Calculations with PBEsol in Quantum ESPRESSO are used to find the strain along [010] under uniaxial stress at which the band gap of Mg2ZrO4 (Imma) comes to 3.93 eV, within 0.01 eV. Runs are possible at 0, +1, +2 and +3 % and at no other settings.

A first run was made at 0 %, giving 3.88 eV. The first run used an extreme setting and gave too low a value. The search can therefore proceed in one direction only, and +1 % is selected next. The result is 3.93 eV. The tolerance is met, so the search is ended here.